**Control of the pressure to set the minimum direct gap of LiF (rock salt)**

We determine the pressure at which the minimum direct gap of LiF (rock salt) reaches 10.10 eV within 0.09 eV, using PBEsol calculations in VASP 6.6.1. Calculations are available only at the following settings: 0, 5, 10, 15 and 20 GPa.

The first run, at 20 GPa, gives 10.93 eV. An extreme setting was tried first. Its result was too high, which leaves only the settings on one side of it. Of these, 15 GPa is run next and gives 10.54 eV. A linear fit to the two most recent results places the target near 9.4 GPa. At 10 GPa, the nearest setting available, the result is 10.12 eV. This lies within the tolerance, and the search ends.